# Finding the strain along [001] under uniaxial stress that gives Pb5Se4S (Immm) a target band gap

The goal is the strain along [001] under uniaxial stress that brings the band gap of Pb5Se4S (Immm) to 0.981 eV, within 0.010 eV. We calculate with mBJ in VASP. The crystal structures come from an earlier relaxation with r2SCAN. A run is possible at 0, +1.2, +2.4 and +3.6 %, and at no setting in between or beyond.

The search begins at +2.4 %, which gives 0.871 eV. The value lies below the target. A single run cannot tell the direction, so we try +3.6 % next and obtain 0.790 eV.

A linear estimate from the last two runs puts the target near +0.8 %. We run at +1.2 %, the closest setting available, and obtain 0.943 eV. The last step goes the right way but not far enough, so the next run moves on to 0 %. It gives 1.010 eV. No setting meets the target. The results at 0 % and +1.2 %, two neighbouring settings, bracket 0.981 eV, but neither lies within the tolerance. The closest is 0 %, with 1.010 eV, and a straight line between the two results reaches the target at about +0.5 %.

The table below lists every run described above, in the order we made them.

```
strain (%)  band gap (eV)
2.4                 0.871
3.6                 0.790
1.2                 0.943
0                   1.010
```